Finding the strain along [010] under uniaxial stress that gives Pt6Si5 (P2_1/m) a chosen density

For Pt6Si5 (P2_1/m), we look for the strain along [010] under uniaxial stress that gives a density of 13.08 g/cm³, to within 0.01 g/cm³. Each run is a PBEsol calculation in VASP. The choice is restricted to -3, -2, -1 and 0 %, since these are the only settings at which a run can be made.

We begin at -3 % and obtain 13.20 g/cm³. So far the value is too high. Physics gives a clear hint here: stretching a crystal usually lowers its density. Following that hint, we move to -1 % and obtain 13.12 g/cm³. A straight line through the last two runs reaches the target at about 0.0 %. The nearest setting available is 0 %, which gives 13.08 g/cm³. The search is finished, since this value is close enough to 13.08 g/cm³. It took three runs.